The pressure at which the minimum direct gap of H2C5S2N2 (P2_1/c) reaches 1.701 eV, within 0.020 eV, is sought by calculations with v2-sregTM in VASP 6.6.1. Relaxation of the structures had been carried out beforehand with HSE06+D3. Calculations are available for 0, 2, 4 and 6 GPa only.

A first run at 0 GPa gives 1.869 eV. Since the value at the extreme setting was already too high, the search is limited to the settings on one side. 4 GPa is tried next and gives 1.582 eV.

A straight line through the last two runs reaches the target at about 2.3 GPa. The nearest available setting, 2 GPa, gives 1.708 eV. The target of 1.701 eV is met within the tolerance, and the search is stopped.